Search among 11 crystals that contain lead for one with a Debye temperature of 198.67 K, with a tolerance of 10.00 K. The Debye temperature of each candidate is calculated in turn, with PET-OMat-S in UPET.

Already available for every candidate is the mean atomic mass, listed here.

| candidate | structure | mean atomic mass (u) |
|---|---|---|
| SnPb4Se5 | I4/mmm | 134.24 |
| LaPb3 | Cu3Au type | 190.13 |
| Pb5SeS4 | R-3m | 124.32 |
| Ge2SnPbAs2P2 | Cm | 85.37 |
| GdAgPb | P6_3/mmc | 157.44 |
| Si7Pb | Pm | 50.47 |
| CdSnPbS3 | P3m1 | 89.08 |
| CdPb2Te3 | P-3m1 | 151.60 |
| BaPbO3 | cubic perovskite | 78.51 |
| BaPbS2 | P2_1/c | 102.16 |
| Si6PbC7 | I-4m2 | 32.84 |

Earlier results for crystals that contain lead show that those with a higher mean atomic mass mostly have a lower Debye temperature. This guides the choice among the candidates. A first calculation on SnPb4Se5 returns 184.94 K. The result lies below the target, so the search moves to a lower mean atomic mass. Pb5SeS4, at 124.32 u, gives 203.07 K. Found it. This crystal meets the tolerance after two runs.